Determination of the pressure that gives Ga3InAs2N2 (Pm) a specified lattice parameter a

The search concerns Ga3InAs2N2 (Pm) and asks which pressure brings its lattice parameter a to 6.0608 Å, within 0.0030 Å. The answer is obtained from SevenNet-l3i5 calculations in SevenNet 0.13.0. Calculations are available only at 0, 4, 8 and 12 GPa.

Initially, a run is made at 0 GPa. It returns 6.1936 Å. Because pressure usually shortens the lattice parameters, a value that is too high points to 8 GPa as the next setting. This run gives 6.0594 Å. With this result inside the tolerance, the search is complete after two runs. Interpolated between the calculated points, exactly 6.0608 Å would be attained at about 7.92 GPa.